The task: find the share of W replaced by Au at which W (bcc) has a lattice parameter a of 3.155 Å, within 0.005 Å. We calculate with PBEsol in GPAW. We restrict the search to 0, 25, 50, 75 and 100 %, since these are the only settings at which a run is possible.

We begin at 25 %, which gives 3.182 Å. Too high. With only one run we lack a direction, so we calculate at 75 % and find 3.226 Å. This step takes us further from the target, so we try 0 % on the opposite side. It gives 3.155 Å. That value lies close enough to the target, 3.155 Å, and we stop after three runs.